Which share of Si replaced by Ge brings the volume per atom of Si3Sn (P3m1) to 24.040 Å³, within 0.200 Å³? PBE calculations in CP2K 2026.2 give the answer. Runs are possible only at 0, 33.3, 66.7 and 100 %.

At 100 %, the first run gives 27.299 Å³. Because the first run already sits at the end of the available range and its result is too high, the search continues on the one remaining side with 33.3 %, which yields 25.128 Å³.

Right direction, not far enough. Next is 0 %, which gives 24.033 Å³. This meets the target of 24.040 Å³ within tolerance, and no further runs are needed.